Which of 8 crystals of space group Pmm2 has a volume per atom of 11.52 Å³, within 0.80 Å³? The volume per atom is calculated with PBE in VASP, one candidate at a time.

The table gives the known mean atomic mass for every candidate.

```
candidate   mean atomic mass (u)
Al2GaBN4                   23.82
Al3BN4                     18.47
TiTa2WSi4                  88.24
Na2Ca2SbAs                 53.80
HfTi2NbSi4                 59.93
CaPbPI                    101.29
HfNbW2C4                   85.89
YScGaInN4                  46.80
```

Among crystals of space group Pmm2, a higher mean atomic mass has mostly gone with a larger volume per atom in earlier results, and the choice follows this. First: Al3BN4, giving 9.41 Å³. Too low. Next is Al2GaBN4, whose mean atomic mass is higher (23.82 u). Result: 9.64 Å³. The last two results, joined by a straight line, point to a mean atomic mass near 67.55 u. HfTi2NbSi4, at 59.93 u, comes nearest and gives 15.75 Å³. The result is too high. YScGaInN4, with the lower mean atomic mass of 46.80 u, follows and gives 12.31 Å³. The result meets 11.52 Å³ within the tolerance, and this crystal is the one looked for.